At which share of Pd replaced by Ni does the formation energy of YAlPd (P-62m) come to -0.611 eV/atom, within 0.010 eV/atom? Calculations with PBE in VASP answer this. Only the settings 0, 33.3, 66.7 and 100 % are available for this search.

Starting at 66.7 %, the calculation gives -0.706 eV/atom.

That falls short of the target. To learn which way to go, a second run at 33.3 % follows and returns -0.775 eV/atom.

That step led away from the target, so the search turns to 100 % and obtains -0.611 eV/atom.

The value falls within the tolerance of the target, which ends the search.